## Fermi velocity of CoNiRu (P3m1) as a function of biaxial strain in the (0001) plane

I ran WC in FLEUR to find the biaxial strain in the (0001) plane at which CoNiRu (P3m1) reaches a Fermi velocity of 2.889 ×10⁵ m/s. The tolerance was 0.006 ×10⁵ m/s. The geometries come from an earlier relaxation with PBEsol. That is not the method behind the values here. The runs are limited to 0, +1, +2 and +3 %.

At 0 %, the first result is 3.003 ×10⁵ m/s.

My first run sat at the very end of the available settings. Its value came out too high. So the search can only move in one direction. I ran +1 % next. The result is 2.963 ×10⁵ m/s.

From the last two runs, a linear estimate gives about +2.9 %. The closest available choice is +3 %. The result there is 2.888 ×10⁵ m/s.

That is close enough to the target of 2.889 ×10⁵ m/s, and I stopped there.